**Notes on biaxial strain in the (001) plane and the target mean nearest-neighbour distance of PbO2 (rutile)**

Target: a mean nearest-neighbour distance of 2.197 Å for PbO2 (rutile), within 0.001 Å. To get there, the biaxial strain in the (001) plane is changed and each run is calculated in the chgnet package with CHGNet 0.3.0. Runs can be done only at 0, +1, +2 and +3 %.

Run 1, at +3 %, yields 2.194 Å. With the first run at the end of the range and the result too low, the search can only go one way. +1 % comes next and gives 2.205 Å. Drawing a straight line through the two latest results points to roughly +2.5 %. At +2 %, the nearest setting, the value is 2.197 Å. This meets the target of 2.197 Å. Search ends.